Target density of states near the Fermi level within crystals that contain nickel

This search covers 17 crystals that contain nickel. It seeks a density of states near the Fermi level of 0.498 states/eV per atom (tolerance 0.040 states/eV per atom) and calculates it with AM05 in SIESTA for one candidate at a time. Earlier calculations give the following mean nearest-neighbour distance for the candidates.

| candidate | structure | mean nearest-neighbour distance (Å) |
|---|---|---|
| AlNi | CsCl type | 2.478 |
| GaNi5P | P4/mmm | 2.296 |
| NiSi2 | fluorite | 2.333 |
| NiCu3 | Cu3Au type | 2.491 |
| AlNi2As | Pmc2_1 | 2.351 |
| Ni4GeSn | P-6m2 | 2.417 |
| Ni2Pd2Si3Ge | Pm | 2.339 |
| CaCoNiAs2 | I-4m2 | 2.486 |
| InNi3N | Pm-3m | 2.070 |
| NiCu3 | Cmmm | 2.416 |
| CoNiCu | C2 | 2.436 |
| TiAlNiRu | P4mm | 2.556 |
| NiAs | NiAs type | 2.425 |
| NbAlNiRu | P4mm | 2.567 |
| Ni3Au | Cu3Au type | 2.569 |
| ScNi2 | cubic Laves | 2.542 |
| Ni3Ag3Sn2 | Pmm2 | 2.713 |

Guide for crystals that contain nickel, from earlier results: a larger mean nearest-neighbour distance mostly comes with a higher density of states near the Fermi level. First: AlNi2As, with a density of states near the Fermi level of 0.356 states/eV per atom. To bring the value up, NiCu3 (Cmmm) follows, whose mean nearest-neighbour distance of 2.416 Å is larger. Result: 0.505 states/eV per atom. This crystal is the one looked for, found after two runs.